**Finding the biaxial strain in the (001) plane that gives MnIr (P4/mmm) a chosen volume per atom**

At which biaxial strain in the (001) plane does the volume per atom of MnIr (P4/mmm) come to 12.475 Å³, within 0.040 Å³? Calculations with PBEsol in Quantum ESPRESSO answer this. Runs are available only at the following settings: -2.4, -1.2, 0, +1.2 and +2.4 %.

Starting at +2.4 %, the calculation gives 13.038 Å³. At this point the value is too high. We know that stretching a crystal usually gives it more volume. Following that, the next choice is +1.2 %, and the result is 12.863 Å³.

Drawing a straight line through the last two results puts the target near -1.5 %. The closest setting on offer is -1.2 %, and it gives 12.498 Å³. This result is close enough to the target of 12.475 Å³, and the search stops after three runs.

The following table gathers every run described so far, listed in the order they were done.

| strain (%) | volume per atom (Å³) |
|---|---|
| 2.4 | 13.038 |
| 1.2 | 12.863 |
| -1.2 | 12.498 |